Task: find the strain along [0001] under uniaxial stress at which the volume per atom of SiSnC2 (P6_3mc) reached 13.298 Å³, within 0.007 Å³. Calculations were run with PBE in VASP. The runs were limited to -1.5, -1, -0.5 and 0 %. No other settings were possible.

The series began at 0 %, with a result of 13.351 Å³. Result too high. Because stretching a crystal usually gives it more volume, the search moved to -1 %, which returned 13.250 Å³. A linear estimate placed the target at about -0.52 %. The run was made at -0.5 % instead, as the nearest possible setting, and gave 13.298 Å³. That met the target within the tolerance. The search was closed after three runs.